## Searching among crystals that contain titanium for a crystal with a prescribed density of states near the Fermi level

We search 11 crystals that contain titanium for a crystal with a density of states near the Fermi level of 0.44 states/eV per atom, accepting deviations up to 0.03 states/eV per atom. Each candidate is calculated separately with PBE in VASP 6.6.1. Values of the mean nearest-neighbour distance from earlier calculations are available for all candidates and are listed below.

| candidate | structure | mean nearest-neighbour distance (Å) |
|---|---|---|
| TiW2 | CdI2 type | 2.74 |
| HfTiMoN3 | Imm2 | 2.15 |
| Ti2P4Se | P-6m2 | 2.37 |
| TiAl2Ni2W | Imm2 | 2.54 |
| TiIn | CsCl type | 2.93 |
| TiRuSi2 | P4/mmm | 2.66 |
| TiAl6W | P4/mmm | 2.70 |
| Ba2TiTaO6 | Fm-3m | 2.20 |
| TiCoSn | P6_3/mmc | 2.63 |
| TiTa3NbC5 | Imm2 | 2.21 |
| Ti2Mo2CN3 | P3m1 | 2.16 |

Earlier results for crystals that contain titanium show that those with a larger mean nearest-neighbour distance mostly also have a higher density of states near the Fermi level, and this guides the choice of the next candidate.

The first candidate is Ba2TiTaO6, for which the density of states near the Fermi level comes out as 0.24 states/eV per atom. This is too low, so the next candidate should have a larger mean nearest-neighbour distance. We choose Ti2P4Se, whose mean nearest-neighbour distance is 2.37 Å, and obtain 0.59 states/eV per atom. From the last two results on a straight line, the target lies at about 2.30 Å in mean nearest-neighbour distance. The run on TiTa3NbC5 (2.21 Å) gives 0.31 states/eV per atom. The search ends here without a match. Judging from the results so far and the rule that guided the selection, the sought crystal should have a mean nearest-neighbour distance between 2.21 Å and 2.37 Å, yet none of the untried candidates falls within that interval. The closest result was that of TiTa3NbC5, with 0.31 states/eV per atom.